### Which of the films with (10-10) faces reaches a given ionisation energy

Among 14 films with (10-10) faces, we look for one with an ionisation energy of 9.0 eV within 0.2 eV, calculating the ionisation energy with PBEsol in Quantum ESPRESSO for one candidate at a time.

The table below collects the band gap of every candidate from earlier calculations.

| candidate | crystal structure | film | band gap (eV) |
|---|---|---|---|
| BaNaP(10-10) | P-62m | 20.4 Å | 0.580 |
| BaCa2F6(10-10) | P-3m1 | 7.0 Å | 5.909 |
| GaN(10-10) | – | 8 Å, Ga at the surface | 1.649 |
| Sc2AlGa3N6(10-10) | P31m | 14.8 Å | 2.027 |
| ZnHgSe2(10-10) | P6_3mc | 10.8 Å | 0.499 |
| LiYSi(10-10) | P-62m | 6.0 Å | 0.304 |
| YF3(10-10) | P-3m1 | 13.6 Å | 7.214 |
| CsRbCl2(10-10) | P-3m1 | 12.0 Å | 4.529 |
| ZnSe(10-10) | wurtzite | 6.9 Å | 1.842 |
| GaIn3N4(10-10) | – | 12 Å, Ga at the surface | 0.344 |
| HgSe(10-10) | P3_121 | 13.5 Å | 0.883 |
| Pb6SeS5(10-10) | P-3m1 | 10.9 Å | 0.737 |
| Sc2AlN3(10-10) | P-3m1 | 10.7 Å | 0.949 |
| Zn4TeSe3(10-10) | – | 14 Å, Te at the surface | 0.988 |

For films with (10-10) faces, earlier results link a larger band gap to a mostly higher ionisation energy, and the search relies on this link.

The search starts at CsRbCl2(10-10), whose ionisation energy is 6.3 eV.

Since the result is too low, the next candidate has a larger band gap. We choose YF3(10-10) (7.214 eV) and obtain 9.0 eV.

The value lies within the tolerance, so this is the crystal in question and no further candidates need checking.